### Finding a target effective electron mass among crystals that contain silicon

The task: among 12 crystals that contain silicon, find a crystal with an effective electron mass of 0.526 mₑ, within 0.030 mₑ. VASP 6.6.1 with r2SCAN+D3(BJ) calculates one candidate after another.

The following table collects the band gap of the candidates, as earlier calculations give it.

| candidate | band gap (eV) |
|---|---|
| Si2TeS3 (Cm) | 2.160 |
| SiSbTe3 (R-3) | 0.739 |
| SiSnSe3S (P3m1) | 0.664 |
| ZrSi3S8 (P-3m1) | 0.533 |
| Si2H2O3 (R-3) | 6.893 |
| Si3GeS8 (I-42m) | 1.619 |
| SiC2N4 (Pn-3m) | 4.814 |
| SiSeS (P3m1) | 0.999 |
| SiSn3Se4S4 (P-3m1) | 0.677 |
| SiS2 (Ibam) | 3.142 |
| ScSiSe3 (R-3) | 1.475 |
| ScSiTe3 (P-31m) | 0.831 |

Earlier results for crystals that contain silicon guide the search. In these crystals, the effective electron mass is mostly larger when the band gap is larger.

1. We begin with ZrSi3S8 and obtain 0.365 mₑ.
2. The value falls short, so the search moves to a larger band gap. ScSiSe3, at 1.475 eV, returns 0.891 mₑ.
3. A straight line through the last two results puts the target at a band gap of about 0.821 eV. Among the crystals left, ScSiTe3 comes nearest with 0.831 eV, and it gives 0.514 mₑ.

With this result, the search has found the crystal it needs.